Among 16 crystals that contain tantalum we look for a crystal whose transverse speed of sound is 2.40 km/s to within 0.07 km/s. Each candidate is calculated separately with MACE-MPA-0, using MACE.

The table below gives the volume per atom of every candidate, taken from earlier calculations.

| candidate | structure | volume per atom (Å³) |
|---|---|---|
| ZrHfTa2Nb2N6 | Cm | 11.1 |
| TaNbCS | Imm2 | 13.6 |
| HfTaNb5N7 | Cm | 11.2 |
| TaVW2 | P4/mmm | 16.0 |
| HfTa2Nb2N5 | I4mm | 11.2 |
| HfTaO4 | Cmmm | 12.4 |
| Ta3Nb3C5N | Pm | 12.0 |
| Li2TaAsO6 | R-3 | 10.0 |
| ZrTi2TaSi4 | Pm | 15.7 |
| ZrTaSi2 | Pm | 16.4 |
| TaNb2Re | P2/m | 17.2 |
| Ta2NbP3 | Pmc2_1 | 16.0 |
| HfTaNb4N6 | P3m1 | 11.0 |
| TaNbRuW | F-43m | 16.4 |
| TiTaNb2 | P4mm | 18.0 |
| TaNbAl2O8 | I-4 | 10.0 |

For crystals that contain tantalum, earlier results suggest that a larger volume per atom usually comes with a lower transverse speed of sound, so the choice follows that trend. The search begins with Li2TaAsO6, and the result is 4.19 km/s. The value is too high. Moving to a larger volume per atom, we calculate ZrTaSi2, whose volume per atom is 16.4 Å³, and obtain 3.49 km/s. This is too high, so a crystal with a larger volume per atom is taken next: TiTaNb2, with 18.0 Å³. It gives 1.13 km/s. Joining the last two results by a straight line gives a volume per atom of about 17.1 Å³ for the target. Among those left, TaNb2Re is closest, at 17.2 Å³, and it gives 2.43 km/s. Since this value is within the tolerance of the target, the crystal is the one sought, found after four runs.